Goal: find which of 12 films that contain oxygen has an electron affinity of 4.3 eV, within 0.1 eV. The electron affinity is calculated for one candidate at a time with HSE06@PBE in GPAW. Structures were relaxed beforehand with PBEsol. Each candidate and its band gap, computed earlier:

\begin{tabular}{lrrr}
\hline
candidate & crystal structure & film & band gap (eV) \\
\hline
ZnSiO3(100) & C2/m & 11.8 Å & 3.3 \\
AlGaO3(100) & C2/m & 17.5 Å & 5.0 \\
SnO2(110) & I4\_1/amd & 7.1 Å & 3.1 \\
Ga3NO3(0001) & P6\_3/m & 6.2 Å & 3.0 \\
BaTaSbO6(11-20) & P312 & 8.1 Å & 4.2 \\
ZrO2(001) & P4\_2/mnm & 4.9 Å & 4.4 \\
ZrHfO4(010) & P2\_1/c & 9.7 Å & 6.1 \\
TeO2(010) & P2\_12\_12\_1 & 7.4 Å & 4.4 \\
Al2O3(11-20) & R3m & 9.1 Å & 5.1 \\
LaLuY2O6(11-20) & P3m1 & 3.7 Å & 4.3 \\
NbAlO4(100) & C2/m & 5.8 Å & 5.8 \\
Cd2As2O7(110) & C2/m & 16.4 Å & 3.5 \\
\hline
\end{tabular}

In films that contain oxygen, band gap is a useful guide, since earlier results mostly pair a larger band gap with a smaller electron affinity.

The search begins with ZnSiO3(100), whose electron affinity is 4.5 eV. The value lies above the target. A larger band gap is called for, and Cd2As2O7(110), at 3.5 eV, gives 5.0 eV. Cd2As2O7(110) breaks the rule of thumb: its result lies further from the target. The band gap does not settle everything, and the search continues. Since the value is too high, LaLuY2O6(11-20) is tried next for its larger band gap of 4.3 eV. It gives 1.4 eV. To raise the result, the next crystal has a smaller band gap: BaTaSbO6(11-20), at 4.2 eV. Its calculation gives 4.4 eV. BaTaSbO6(11-20) meets the target with 4.4 eV, after four runs.